Determination of the share of P replaced by As required for a given transverse speed of sound of AlB2SbP2 (P3m1)

This section determines, by calculation with r2SCAN in the unnamed plane-wave code, the share of P replaced by As that gives AlB2SbP2 (P3m1) a transverse speed of sound of 4.41 km/s to within 0.04 km/s. At settings other than 0, 25, 50, 75 and 100 %, no runs could be done.

At 100 %, the first calculation yields 3.86 km/s.
The value from the first run is too low, and that run used the extreme setting. Accordingly, the search continues on the one remaining side with 50 %, which gives 4.17 km/s.
A straight line fitted through the two latest points meets the target near 11 %. The closest setting available, 0 %, yields 4.58 km/s.
Drawing a straight line through the two most recent results gives an estimate of about 21 %. At the nearest available setting, 25 %, the value is 4.39 km/s.
Since this value satisfies the tolerance, the search terminates after four runs.